We searched 10 crystals that contain magnesium for one with a maximum zone-centre phonon frequency without LO shift of 695.09 cm⁻¹, within 20.00 cm⁻¹, computing the maximum zone-centre phonon frequency without LO shift of each candidate in turn with SevenNet-0 in SevenNet.

Earlier calculations provide the volume per atom for the candidates, as summarised in the table.

| candidate | volume per atom (Å³) |
|---|---|
| Mg2MnB6 (C2/m) | 8.36 |
| Mg2Al3InO8 (Cm) | 10.75 |
| MgZn2Se3 (Pmm2) | 24.75 |
| Mg5Cu2O7 (C2/m) | 9.59 |
| Mg2Cu2CO (R3m) | 11.81 |
| Lu2MgO4 (I4/mmm) | 11.67 |
| MgTi2Se2S2 (C2/m) | 19.25 |
| LiMg2Cd3O8 (R3m) | 13.16 |
| Mg6As3P (R-3m) | 23.58 |
| Mg2SiGeN4 (Pc) | 11.43 |

Earlier results for crystals that contain magnesium show that those with a larger volume per atom mostly have a lower maximum zone-centre phonon frequency without LO shift, which guides the choice among these candidates.

We started with Mg6As3P, which gives 317.19 cm⁻¹. Since the result is too low, we chose LiMg2Cd3O8, whose volume per atom is smaller at 13.16 Å³, and obtained 509.64 cm⁻¹. The result is under the target, so the next choice was Mg2MnB6, with its smaller volume per atom of 8.36 Å³. It gives 901.90 cm⁻¹. The last two results, taken on a straight line, call for a volume per atom near 10.89 Å³, and the best match remaining, Mg2Al3InO8 with 10.75 Å³, gives 694.73 cm⁻¹. The result falls within the tolerance, so this is the crystal the search was looking for.